We look for the thickness of a film with (0001) faces that gives Ga2O3 (R-3c) a minimum direct gap of 2.831 eV, within 0.009 eV. Each run is a PBE calculation in CP2K. A separate method, PBEsol, was used earlier to relax the crystal structures. Runs were possible at a fixed set of settings only. These were 6.7, 9, 11.2 and 13.4 Å.

We start at 6.7 Å. The result is 3.175 eV. With 11.2 Å, the value is 2.834 eV. This setting comes next because the first run, at one end of the range, gave a value that was too high. Only one side was left to try. That is within the tolerance, and the search ends.